The aim is to find the pressure that gives BN (Fmm2) a change in volume per atom of −8.32 %, within 0.30 %. This is worked out with a series of calculations using LDA in Quantum ESPRESSO. The possible settings are 1, 2, 3 and 4 GPa. Runs at other values are not an option.

At 3 GPa, the first calculation comes out at −6.91 %. It is too high so far, but one run alone cannot tell us which way to move. A second run at 1 GPa gives −2.96 %. The linear estimate from the last two runs is about 3.7 GPa. The nearest setting to that is 4 GPa, and the run there gives −8.40 %. With this result inside the tolerance, the search is complete after three runs.